Among 14 crystals that contain silver, we search for a bulk modulus of 31.03 GPa, with a tolerance of 4.00 GPa. The bulk modulus is calculated for one candidate after another, with MACE-MPA-0 in MACE 0.3.16.

Earlier calculations give the volume per atom for each candidate. They are listed in the table below.

\begin{tabular}{lr}
\hline
candidate & volume per atom (Å³) \\
\hline
NiCuAg4Sb2 (Pmm2) & 18.017 \\
AlGa2Ag3O6 (C2/m) & 12.191 \\
TlAgTe (P-6m2) & 31.886 \\
Sr2AgIO6 (Fm-3m) & 14.755 \\
La2Al4Ag3Au3 (Amm2) & 20.248 \\
Al8Ni6CuAg (Cmmm) & 12.655 \\
AlAg2BS4 (I-4) & 19.026 \\
CaAg4As2 (R-3m) & 20.257 \\
AgW4 (I4/mmm) & 16.362 \\
GaInAg2TeSe3 (P1) & 28.866 \\
NaAgGeO3 (Pmm2) & 14.930 \\
Ga2AgAsSe2 (I-4m2) & 25.258 \\
AlAg3 (Cu3Au type) & 17.190 \\
Zn8Ag3Au5 (Pm-3m) & 16.096 \\
\hline
\end{tabular}

I used a trend from earlier results for crystals that contain silver. In these, a larger volume per atom mostly comes with a lower bulk modulus. We start with AlGa2Ag3O6. The result is 144.00 GPa. That value is too high. We move to a larger volume per atom and take Ga2AgAsSe2, whose volume per atom is 25.258 Å³. The result is 51.35 GPa. From the last two results, a straight line suggests a volume per atom near 28.124 Å³. We take GaInAg2TeSe3, whose volume per atom is 28.866 Å³. The result is 40.56 GPa. The value is too high, so the next crystal needs a larger volume per atom. We try TlAgTe (31.886 Å³) and get 28.36 GPa. This is within the tolerance. So this crystal is the one, found after four runs.